Identifying a crystal of suitable maximum atomic spin moment among films that contain nickel

This section searches 15 films that contain nickel for a maximum atomic spin moment of 2.64 μB, with a tolerance of 0.10 μB. Each candidate is calculated in turn with WC using FLEUR MaX-R8.1. The geometries had been optimized with PBEsol prior to the calculations reported here. The table below lists the density of states near the Fermi level of every candidate, taken from earlier calculations.

| candidate | crystal structure | film | DOS within 0.2 eV of the Fermi level (states/eV per atom) |
|---|---|---|---|
| FeNiPt2(110) | – | 8 Å, Ni at the surface | 0.865 |
| Ni3Pd2(100) | – | 7 Å, Pd at the surface | 1.648 |
| Co3Ni2(001) | C2/m | 11.6 Å | 1.182 |
| Fe2NiPt(110) | Pmmm | 6.4 Å | 0.851 |
| NiAg(110) | – | 8 Å, Ag at the surface | 1.416 |
| Ni2Au5Pd3(001) | – | 12 Å, Ni at the surface | 1.120 |
| FeNiPd(010) | Imm2 | 8.8 Å | 1.055 |
| FeNi3(111) | Cu3Au type | 8.1 Å | 0.830 |
| Fe2CoNi(100) | Pmma | 5.3 Å | 1.186 |
| Ni3AuPd(100) | – | 7 Å, Au at the surface | 1.629 |
| Mn2CoNi(110) | P4/mmm | 8.1 Å | 1.126 |
| NiCu(100) | – | 8 Å, Cu at the surface | 1.171 |
| Fe3Ni(111) | Cu3Au type | 6.0 Å | 1.213 |
| FeNiB(110) | Fmmm | 7.1 Å | 0.822 |
| NiCu4Ru2(001) | – | 8 Å, Ru at the surface | 1.339 |

For films that contain nickel, earlier results indicate that the density of states near the Fermi level and the maximum atomic spin moment mostly move in opposite directions: a higher density of states near the Fermi level tends to accompany a smaller value of maximum atomic spin moment. The choice of candidates follows this.

First, Ni2Au5Pd3(001) is calculated, giving a maximum atomic spin moment of 0.68 μB.

To raise the value, the next candidate is FeNiB(110), with a lower density of states near the Fermi level of 0.822 states/eV per atom. Its result is 2.68 μB.

This is the crystal that was looked for, and the search ends.